## Screening of point defects in crystals that contain bromine by change in volume per atom

Using PBE+D3(BJ) in GPAW, the change in volume per atom of 11 point defects in crystals that contain bromine is calculated one candidate at a time until one lies within 0.1 % of 1.8 %. Earlier calculations give the distance to the site's neighbours for every candidate, as shown in the following table.

| candidate | crystal structure | defect | mean distance to neighbours (Å) |
|---|---|---|---|
| NbSeSBr2 | C2/m | Sb-doped, cell of 30 atoms | 2.5244 |
| Al2Se2BrCl | Pmm2 | O-doped, −1.2% biaxial strain in the (001) plane, cell of 24 atoms | 1.7485 |
| TiPBr | Pmmn | Nb-doped, cell of 24 atoms | 2.5273 |
| Cu2BrCl | P4_2cm | Ag-doped, cell of 32 atoms | 2.4788 |
| SiPBr | Ima2 | S-doped, cell of 30 atoms | 2.1650 |
| NiIBr | R3m | Cl-doped, cell of 24 atoms | 2.4830 |
| VInP2Br2 | P-6m2 | 25% Si | 2.4642 |
| SbSBr | Pnma | Se-doped, cell of 24 atoms | 2.7226 |
| Mg2IBr3 | P3m1 | Au-doped, cell of 24 atoms | 2.7806 |
| MgBr2 | CdI2 type | Te-doped, −0.5% biaxial strain in the (0001) plane, cell of 27 atoms | 2.8846 |
| Ru2Br5Cl | Amm2 | 20% S | 2.2037 |

Among point defects in crystals that contain bromine, a larger distance to the site's neighbours has mostly gone with a larger change in volume per atom in earlier results, and the search uses this as a guide.

1. The search begins with Nb-doped TiPBr. Its change in volume per atom is -0.5 %.
2. The value is too low, so we turn to Te-doped MgBr2, whose distance to the site's neighbours is larger at 2.8846 Å. Its result is 1.8 %.

With a result inside the tolerance, this is the crystal sought, found after two runs.